### Choosing the pressure for a target mean nearest-neighbour distance in Ga2BAs3 (P3m1)

For Ga2BAs3 (P3m1), we search for the pressure that gives a mean nearest-neighbour distance of 2.259 Å, with a tolerance of 0.001 Å. The calculations use r2SCAN in GPAW. The available settings are 0, 0.5, 1 and 1.5 GPa. Nothing in between can be computed.

Our starting point is 0 GPa, with a result of 2.266 Å.

It helps to remember that pressure usually brings the atoms closer together. Our value is too high, so 1 GPa is the next setting on the right side, and it gives 2.259 Å. This is within the tolerance of the target, so the search stops here.